### AlNi3 (Fm-3m): adjusting pressure to reach a required mean nearest-neighbour distance

At which pressure does the mean nearest-neighbour distance of AlNi3 (Fm-3m) reach 2.438 Å, within 0.002 Å? This is answered by calculations with MACE-MPA-0 in MACE. Only the settings 0, 3, 6 and 12 GPa can be computed.

At 0 GPa, the starting point, the result is 2.451 Å.

Result so far: too high. Physical basis for the next step: pressure usually brings the atoms closer together. Next setting: 3 GPa, giving 2.438 Å.

Since this value is within the tolerance, no further run is needed. In total, the search took two runs.